### Screening barium-doped crystals for a chosen substitution energy

Task: find which of 12 barium-doped crystals had a substitution energy of −0.557 eV, within 0.100 eV. The substitution energy was calculated with PBE in VASP, one candidate at a time. Known from previous calculations, the change in volume per atom of the candidates was as follows.

| candidate | crystal structure | defect | change in volume (%) |
|---|---|---|---|
| KNaTiF6 | F-43m | Ba-doped, cell of 36 atoms | 0.55 |
| CsLiSO4 | P6_3 | Ba-doped, cell of 28 atoms | −0.31 |
| SrAl2Si2 | P-3m1 | Ba-doped, cell of 30 atoms | 1.33 |
| SrBe3O4 | P-62c | Ba-doped, cell of 48 atoms | 1.05 |
| Rb4Au7Sn2 | R-3m | Ba-doped, cell of 26 atoms | −0.54 |
| ZrFe2PbO6 | R3 | Ba-doped, cell of 40 atoms | 0.83 |
| RbKH2 | R-3m | Ba-doped, cell of 28 atoms | 1.21 |
| Cs2SnCl6 | Fm-3m | Ba-doped, cell of 36 atoms | −3.52 |
| LaIrSi3 | I4mm | Ba-doped, cell of 25 atoms | 1.30 |
| Sr2LaFeO6 | R-3 | Ba-doped, cell of 30 atoms | 1.11 |
| La4Y2O9 | P3m1 | Ba-doped, cell of 45 atoms | 1.18 |
| K2PH4N | Pm | Ba-doped, cell of 32 atoms | 0.30 |

For barium-doped crystals, earlier results showed change in volume per atom and substitution energy rising together: where the change in volume per atom was larger, the substitution energy was mostly higher as well. The candidates were chosen accordingly.

Run 1 was on Ba-doped CsLiSO4. The substitution energy came to 1.141 eV. The last result was above the target. Next was Ba-doped Rb4Au7Sn2, chosen for its smaller change in volume per atom of −0.54 %, and it gave −0.570 eV. Its result lay within the tolerance, so this was the crystal looked for. The search ended after two runs.